At what biaxial strain in the plane normal to [001] does the volume per atom of Mg2Sn (Fm-3m) reach 25.48 Å³, to within 0.03 Å³? We answer this with calculations using PBE in the unnamed plane-wave code. We can carry out runs at -3, -2.5, -1, -0.5, 0 and +2.5 % and at no other settings.

We begin at 0 % and obtain 26.41 Å³. So far the value is too high. Physics gives a clear hint here: stretching a crystal usually gives it more volume. Following that hint, we move to -1 % and obtain 26.07 Å³. We moved in the right direction, but too little. The next run, further on at -2.5 %, gives 25.56 Å³. The result has moved towards the target without reaching it, so we go further, to -3 %, and find 25.39 Å³. No available setting meets the tolerance. The neighbours -3 % and -2.5 % bracket 25.48 Å³, yet both miss it by too much. The best we can offer is -2.5 %, which gives 25.56 Å³. Interpolating linearly between them puts the target at roughly -2.74 %.